Share of Si replaced by Sn and the mean nearest-neighbour distance of Si3Ge (R3m)

At which share of Si replaced by Sn does the mean nearest-neighbour distance of Si3Ge (R3m) reach 2.6567 Å, within 0.0200 Å? Calculations with PET-OMAD-S in UPET 0.3.1 answer this. The calculations can be done at 0, 16.7, 50, 83.3 and 100 % only.

First, a run at 0 %. It gives 2.3619 Å. The search started from an extreme setting. That run gave a value that was too low. All remaining settings therefore lie on one side. The next choice was 16.7 %, which gave 2.4036 Å. The direction was right, the step too short. A run at 83.3 % goes further and gives 2.6503 Å. This meets the target of 2.6567 Å within the tolerance. The search ends after three runs.

The following table gives every run, in the order of calculation.

| share replaced (%) | mean nearest-neighbour distance (Å) |
|---|---|
| 0 | 2.3619 |
| 16.7 | 2.4036 |
| 83.3 | 2.6503 |